This search looks for the biaxial strain in the (0001) plane at which Tl3Br2Cl (P-6m2) has an in-plane stress of 0.523 GPa, within 0.050 GPa. Each run uses PBE in SIESTA. Runs are available only at -2.4, -1.2, +1.2 and +2.4 %.

At +1.2 %, the first run gives 0.272 GPa. The last result was too low. The next setting was chosen on the side indicated by a known effect. That effect is that more stretching needs more tensile stress. With +2.4 %, the value is 0.536 GPa. This is within the tolerance of the target, so the search stops. Interpolation between the runs puts an exact 0.523 GPa at about +2.34 %.